We search 15 crystals that contain hafnium for one with a shear modulus of 53.1 GPa, within 4.0 GPa. Each candidate is calculated in turn with MACE-MPA-0 in MACE. The volume per atom of each candidate is known from previous calculations and is given in the table.

```
candidate,volume per atom (Å³)
CaHfO3 (cubic perovskite),13.81
Hf3TiSi4 (Cmmm),18.25
HfMoB4 (Pmmm),9.37
ZrHfTi2N4 (P2/m),10.89
ThHfPd6 (P6_3/mmc),17.46
Ba4Zr2HfSnO12 (P4/mmm),15.09
ZrHf2SnO8 (R3m),11.10
Ca2ZrHfS6 (Pmc2_1),21.90
HfGa4O8 (C2/m),12.17
MgHfSi (P6_3/mmc),17.54
Sc5HfFeSb2 (Amm2),21.70
BaSc2HfO6 (Pmc2_1),13.00
NaHf2BiO6 (R3),13.75
ZrHfSiGeS8 (I-4),19.02
HfNbAl4C5 (R3m),11.71
```

Among crystals that contain hafnium, a larger volume per atom has in earlier results mostly gone with a lower shear modulus, and we use this to pick the next candidate. The first candidate is ZrHfTi2N4, and its shear modulus comes out as 126.8 GPa. Since the value is too high, we move to Hf3TiSi4, which has a larger volume per atom (18.25 Å³). The result is 48.0 GPa. A straight line through the last two results puts the target at a volume per atom of about 17.77 Å³. Of the crystals left, MgHfSi comes nearest, at 17.54 Å³, and gives 61.7 GPa. We did not find the crystal we were looking for. The results and the guiding rule narrow the volume per atom down to the range from 17.54 Å³ to 18.25 Å³, yet no untried candidate on our list sits inside it. Of everything computed, Hf3TiSi4's value of 48.0 GPa came closest.